Among 15 films with (100) faces, we search for one whose ionisation energy equals 4.778 eV to within 0.100 eV. Each candidate is calculated in turn with PBE in SIESTA 5.4.2.

Each candidate's band gap is known from earlier calculations. These values are shown below.

<table>
<tr><th>candidate</th><th>crystal structure</th><th>film</th><th>band gap (eV)</th></tr>
<tr><td>AlGaInAs3(100)</td><td>Imm2</td><td>4.2 Å</td><td>1.56</td></tr>
<tr><td>HfO2(100)</td><td>P4_2/mnm</td><td>9.7 Å</td><td>4.16</td></tr>
<tr><td>CsNa2BO3(100)</td><td>Pmmn</td><td>14.7 Å</td><td>2.11</td></tr>
<tr><td>InTe(100)</td><td>I4/mcm</td><td>8.6 Å</td><td>0.74</td></tr>
<tr><td>Sc2GeTe4(100)</td><td>I-4m2</td><td>8.9 Å</td><td>0.57</td></tr>
<tr><td>Cd4HgS5(100)</td><td>I-4m2</td><td>6.3 Å</td><td>1.69</td></tr>
<tr><td>Sr4Sb2O(100)</td><td>I4/mmm</td><td>5.0 Å</td><td>1.39</td></tr>
<tr><td>MgSiO3(100)</td><td>C2/m</td><td>5.2 Å</td><td>2.67</td></tr>
<tr><td>Cd4HgTe5(100)</td><td>Imm2</td><td>7.0 Å</td><td>1.49</td></tr>
<tr><td>NbVO5(100)</td><td>Pmn2_1</td><td>3.7 Å</td><td>2.38</td></tr>
<tr><td>TiGeO4(100)</td><td>Cmmm</td><td>9.7 Å</td><td>0.91</td></tr>
<tr><td>SrCaTi2O6(100)</td><td>I-42m</td><td>5.5 Å</td><td>3.17</td></tr>
<tr><td>GeSe2(100)</td><td>Fdd2</td><td>6.9 Å</td><td>1.16</td></tr>
<tr><td>NbSi2BiO8(100)</td><td>I-4m2</td><td>6.9 Å</td><td>2.11</td></tr>
<tr><td>Ga3In2As5(100)</td><td>Imm2</td><td>8.4 Å</td><td>1.09</td></tr>
</table>

Within films with (100) faces, earlier results link a larger band gap to a higher ionisation energy in most cases, which offers a guide for the search. For NbSi2BiO8(100), the first candidate, the calculated ionisation energy is 6.603 eV. This is too high, so a crystal with a smaller band gap is chosen next: InTe(100), with a band gap of 0.74 eV. It gives 5.021 eV. As the value is too high, the next candidate should have a smaller band gap. For Sc2GeTe4(100), with 0.57 eV, the calculation gives 4.683 eV. This meets the target: Sc2GeTe4(100) has a value of 4.683 eV, and the search is complete after three runs.